The aim is to find the pressure at which WGe2 (I4/mmm) has a lattice parameter a of 3.2952 Å, within 0.0020 Å. The lattice parameter a is calculated with PET-MAD-S 1.6 in UPET. Calculations are available only at 0, 1.5, 3 and 4.5 GPa.

The first run, at 1.5 GPa, gives 3.3092 Å.

So far the value is too high. The next setting, 4.5 GPa, is chosen on the side indicated by the fact that pressure usually shortens the lattice parameters, and it gives 3.2908 Å.

The runs at 1.5 GPa and 4.5 GPa lie on either side of the target. At 3 GPa, between them, the value is 3.2998 Å.

Between the adjacent settings 3 GPa and 4.5 GPa the result crosses 3.2952 Å, but neither run is within the tolerance. Of the two, 4.5 GPa comes closest with 3.2908 Å. Interpolating linearly, the target would be reached near 3.8 GPa.

Each run described above appears in the table below, in the order in which it was made.

```
pressure (GPa),a (Å)
1.5,3.3092
4.5,3.2908
3,3.2998
```